At which strain along [11-20] under uniaxial stress does the volume per atom of Co8RhRu (P3m1) reach 11.712 Å³, within 0.010 Å³? This is determined by calculations with MACE-MPA-0 in MACE. No settings other than -2, -1, 0, +1 and +2 % can be run.

Run 1, at -1 %: 11.679 Å³. Result so far: too low. It is known that stretching a crystal usually gives it more volume. Accordingly, +1 % was run next and gave 11.786 Å³. The linear estimate is about -0.4 %. Nearest setting: 0 %. Result: 11.734 Å³. No available setting reaches 11.712 Å³ within the tolerance. The target falls between the results at -1 % and 0 %, two neighbouring settings. Of these, 0 % is closer, with 11.734 Å³. A linear estimate between the two results places the target at about -0.4 %.

The runs described above are tabulated below in order of execution.

| strain (%) | volume per atom (Å³) |
|---|---|
| -1 | 11.679 |
| 1 | 11.786 |
| 0 | 11.734 |